Task: among 9 crystals that contain nickel, find one with a formation energy of 0.26 eV/atom (tolerance 0.03 eV/atom). Method: PBE, in SIESTA, one candidate per run. Mean nearest-neighbour distance of the candidates, from earlier calculations:

```
candidate              mean nearest-neighbour distance (Å)
NiBi4 (P4/nbm)                                      2.9006
CoNiSi4 (C2/m)                                      2.3223
CoNiW2 (P4/mmm)                                     2.6115
CoNiPt6Si8 (Cm)                                     2.3807
NiMoSi (half-Heusler)                               2.4239
FeCoNiPt (P2/m)                                     2.5834
CoNi2RuSi4 (Pm)                                     2.3288
NiAs2 (fluorite)                                    2.5528
CoNi2RuSi8 (Cm)                                     2.3479
```

Earlier results for crystals that contain nickel show that those with a larger mean nearest-neighbour distance mostly have a higher formation energy. This guides the choice among the candidates.

First candidate: NiAs2, with a formation energy of -0.06 eV/atom.

Below the target, so the choice moves to a larger mean nearest-neighbour distance. CoNiW2 (2.6115 Å) gives 0.26 eV/atom.

The result matches the target 0.26 eV/atom, so this is the crystal looked for. The search stops after two runs.